For Si2GeSnO8 (P1), the strain along [001] under uniaxial stress was sought at which the band gap equalled 2.889 eV to within 0.005 eV. All runs used PBE in VASP 6.6.1. Only the settings -0.8, 0, +0.8 and +1.6 % were available for runs.

A first calculation at 0 % returned 2.967 eV. The first value was above the target. A probe at +0.8 % was made next and yielded 2.933 eV. A linear estimate from the last two results put the target at about +1.84 %. The run was made at +1.6 %, the closest setting, and gave 2.892 eV. The tolerance was met, and the search ended here.